Here the task is to find, among 12 single layers that contain sulfur, a crystal with an electron affinity of 6.22 eV, within 0.07 eV. The electron affinity is calculated in VASP 6.6.1 with r2SCAN+rVV10, candidate by candidate. Relaxation of the crystal structures had been done with r2SCAN+D3(BJ) before the present calculations. Previous calculations provide the band gap for all candidates.

```json
[
  {"candidate": "Sb2S3", "band gap (eV)": 1.5},
  {"candidate": "HfSnSe2S2", "band gap (eV)": 0.3},
  {"candidate": "InS", "band gap (eV)": 2.3},
  {"candidate": "PtSn2S6", "band gap (eV)": 1.7},
  {"candidate": "Bi2Te2S", "band gap (eV)": 1.2},
  {"candidate": "ZrHf2TiS8", "band gap (eV)": 1.0},
  {"candidate": "Hf2TeSe2S", "band gap (eV)": 0.4},
  {"candidate": "Bi2S2O", "band gap (eV)": 1.1},
  {"candidate": "LuBiS2O", "band gap (eV)": 1.0},
  {"candidate": "HfSeS", "band gap (eV)": 1.0},
  {"candidate": "WMoS4", "band gap (eV)": 1.9},
  {"candidate": "W2SeS3", "band gap (eV)": 1.9}
]
```

Since earlier results for single layers that contain sulfur mostly pair a larger band gap with a smaller electron affinity, the candidates are chosen accordingly.

The first candidate is Sb2S3, whose electron affinity comes out as 4.08 eV.

To raise the value, a crystal with a smaller band gap is needed. HfSnSe2S2, with 0.3 eV, gives 6.20 eV.

The result agrees with 6.22 eV within the tolerance, which identifies this crystal as the one sought.